For MnCdO2 (R-3m), the volume per atom depends on biaxial strain in the (0001) plane. The aim is a value of 12.368 Å³, within 0.030 Å³. The calculations are done with PBE in VASP 6.6.1. The settings at which a calculation may be performed are restricted to -2.4, -1.2, 0, +1.2 and +2.4 %.

Start at +1.2 %. The result is 12.530 Å³.

So far the result was too high. It is known that stretching a crystal usually gives it more volume. That pointed to 0 % as the next setting. The run gave 12.383 Å³. The target is met within the tolerance. That ends the search after two runs.